# Selection by ionisation energy within films with (11-20) faces that contain selenium

Among 12 films with (11-20) faces that contain selenium, a crystal is sought whose ionisation energy lies within 0.05 eV of 5.40 eV. The ionisation energy is obtained candidate by candidate from PBE calculations in GPAW. The geometries were not relaxed in the present calculations. They had been relaxed earlier with PBEsol. For each candidate, the band gap has been determined in earlier calculations. These values are as follows.

```
candidate          crystal structure                   film  band gap (eV)
CdHgTeSe(11-20)                 P3m1                  8.9 Å          1.099
ZnCdSe2(11-20)                   R3m                  8.3 Å          1.634
HgSe(11-20)                 wurtzite                 10.9 Å          0.593
GeSe(11-20)                      R3m                  7.8 Å          0.751
CdHgSeS(11-20)                   R3m                  8.5 Å          1.084
CdHg2Se3(11-20)                 P3m1                  8.7 Å          0.827
Mg2Zn2Se3O(11-20)                  –  8 Å, O at the surface          2.257
Hg2SeS(11-20)                   P3m1                  8.5 Å          0.949
MgZnSe2(11-20)                  P3m1                  4.1 Å          2.934
MgCdSe2(11-20)                  R-3m                  7.9 Å          0.545
NaBiSeS(11-20)                   R3m                  6.1 Å          0.722
CdSe(11-20)                 wurtzite                  4.3 Å          2.154
```

Among films with (11-20) faces that contain selenium, earlier results indicate that a larger band gap mostly goes with a higher ionisation energy. The selection of candidates is guided accordingly.

The search started from CdHgSeS(11-20), for which the calculated ionisation energy is 5.61 eV.

Since the value exceeds the target, the next candidate was chosen with a smaller band gap. This is NaBiSeS(11-20), at 0.722 eV, and the result was 4.62 eV.

Joining the last two results by a straight line gives a band gap of about 1.007 eV for the target. Among those left, Hg2SeS(11-20) (0.949 eV) is nearest, and its result was 5.52 eV.

A straight line through the last two results places the target at a band gap of about 0.919 eV. Of the remaining candidates, CdHg2Se3(11-20) comes nearest, at 0.827 eV, and it gave 5.40 eV.

The result matches the target of 5.40 eV, so this is the crystal that was looked for.